Matching a wanted formation energy across crystals that contain tungsten

This workflow searches 11 crystals that contain tungsten for one whose formation energy equals -0.421 eV/atom to within 0.020 eV/atom, calculating candidates one after another with r2SCAN+D3(BJ) in VASP. The table below gives the mean atomic mass of each candidate, which is available before the search begins.

| candidate | mean atomic mass (u) |
|---|---|
| W2SnSe2S4 (Cm) | 85.84 |
| NbW3Se3S5 (P3m1) | 86.80 |
| W4TeSe3S4 (Pm) | 102.34 |
| WMoTe2Se2 (P3m1) | 115.49 |
| TiWTe2S2 (P3m1) | 91.84 |
| NbWTe2S2 (Cm) | 99.34 |
| NbW3Te6Se2 (Pm) | 130.66 |
| Nb2W2Se7S (P3m1) | 94.86 |
| TaNbW2Se3S5 (Pm) | 86.56 |
| W2As2IBr (Pm) | 120.72 |
| Re2WS6 (P-6m2) | 83.18 |

Earlier results for crystals that contain tungsten indicate that a higher mean atomic mass mostly goes with a higher formation energy, and the workflow uses this to choose among the candidates.

Beginning with NbWTe2S2, the workflow obtains a formation energy of -0.675 eV/atom.

Since the result lies below the target, a crystal with a higher mean atomic mass is taken next: W2As2IBr, at 120.72 u, which gives 0.082 eV/atom.

Drawing a straight line through the two most recent results places the target near a mean atomic mass of 106.51 u. The nearest remaining crystal is W4TeSe3S4, at 102.34 u, which yields -0.708 eV/atom.

This is too low, so the next candidate should have a higher mean atomic mass. The choice is WMoTe2Se2, whose mean atomic mass is 115.49 u, and it gives -0.408 eV/atom.

With this value the crystal meets the requirement, and no further candidates need to be calculated.